Calculations with r2SCAN+D3(BJ) in VASP 6.6.1, one candidate at a time, are to find which of 9 crystals that contain tellurium has a minimum direct gap of 2.40 eV within 0.08 eV.

Each candidate's mean atomic mass, known beforehand, is given below.

```
candidate	structure	mean atomic mass (u)
Bi6Te3Se4S2	Cm	134.4
TeH2O4	P2_12_12_1	27.7
LiSbTe2	R-3m	96.0
MgCdTe2	R3m	98.0
BiSbTe2Se	Pm	133.0
Mg2Ga2Te2S3	P-3m1	59.9
BiSbTe3	C2/m	142.7
ZrHf2Te2S4	C2/m	92.4
In6TeSe2S3	Cm	89.2
```

Among crystals that contain tellurium, a higher mean atomic mass has mostly come with a smaller minimum direct gap in earlier results, which guides the selection.

For In6TeSe2S3, the first candidate, the minimum direct gap comes out as 0.97 eV.

The result is too low, which points to a lower mean atomic mass. The next candidate is therefore TeH2O4, with a mean atomic mass of 27.7 u, and it gives 2.35 eV.

This crystal is therefore the one sought, found after two runs.